This search uses PBE in Quantum ESPRESSO to find out at which pressure the effective hole mass of LiI (rock salt) comes to 0.761 mₑ, within 0.010 mₑ. The available settings are limited to 0, 1.5, 3 and 6 GPa.

First up is 3 GPa, giving 0.709 mₑ. This is too low, and the right direction is not yet known. At 6 GPa, the second run gives 0.636 mₑ. A straight line through the last two runs reaches the target at about 0.9 GPa. The nearest available setting is 1.5 GPa, which gives 0.760 mₑ. Close enough to 0.761 mₑ, so no further runs are needed.